Using Stillinger-Weber in LAMMPS 22 Jul 2025, I calculate the transverse speed of sound of 11 crystals that contain sulfur one at a time until one reaches 2.041 km/s within 0.030 km/s.

Earlier calculations provide the volume per atom for all candidates, as follows.

```
candidate          volume per atom (Å³)
Hg5TeSeS3 (Imm2)                   27.2
Zn3Cd3Te5S (P3m1)                  29.5
Cd8Te6SeS (F-43m)                  31.9
Hg2SeS (Pmc2_1)                    26.6
Zn3Hg2SeS4 (R3m)                   22.4
CdS (wurtzite)                     24.8
Cd4Te2SeS (R3m)                    29.9
Cd6Te4SeS (Cm)                     31.2
CdHgS2 (P3m1)                      25.0
Zn5CdHg2S8 (Pm)                    21.7
Zn5HgTe3S3 (P3m1)                  25.0
```

In earlier results for crystals that contain sulfur, the transverse speed of sound mostly went down when the volume per atom went up. This guides the search. I start with Cd8Te6SeS, which gives 1.979 km/s. Below the target. A crystal with a smaller volume per atom comes next, Cd6Te4SeS with 31.2 Å³, giving 2.025 km/s. Cd6Te4SeS meets the target with 2.025 km/s, after two runs.